### Finding the right mean nearest-neighbour distance among crystals that contain hafnium

We look for a mean nearest-neighbour distance of 2.0393 Å, within 0.0300 Å, among 14 crystals that contain hafnium. The mean nearest-neighbour distance is calculated with MACE-MPA-0 in MACE, one candidate at a time. The table below gives the known mean atomic mass of each candidate.

```
candidate,structure,mean atomic mass (u)
HfTiSn2O6,I4mm,56.0
Hf3CoRu2B3,Amm2,92.1
Hf2SN,Pmm2,100.8
Hf2TiGeO8,C222,50.5
HfTiNbGeO8,P222,43.3
HfW3Si5,Cm,96.7
HfTaNbN3,Cm,82.4
HfGeO4,I4_1md,52.5
Ba2Hf2S3O3,Fmmm,77.6
HfSiGe2O8,Cmmm,40.0
Ba2SrHf3O9,Cmmm,69.4
HfPbO4,P-4m2,74.9
Hf2SnSe6,Immm,105.5
ZrHf2NbO8,I-42m,55.8
```

Earlier results give us a rule of thumb for crystals that contain hafnium. When the mean atomic mass is higher, the mean nearest-neighbour distance is mostly larger too. This guides which candidate we try. The first candidate is HfTaNbN3. Its mean nearest-neighbour distance comes out as 2.2080 Å. Too high. The next candidate should have a lower mean atomic mass. We choose Ba2SrHf3O9, whose mean atomic mass is 69.4 u, and get 2.2584 Å. Ba2SrHf3O9 moved us away from the target. The mean atomic mass alone does not decide the result. The search continues. We are above the target. So we look for a lower mean atomic mass. HfGeO4, at 52.5 u, gives 1.9297 Å. The linear estimate from the last two results is a mean atomic mass of about 58.1 u. HfTiSn2O6, at 56.0 u, is the nearest one left. Its result is 2.0189 Å. So the search ends here, after four runs. This is the crystal we wanted.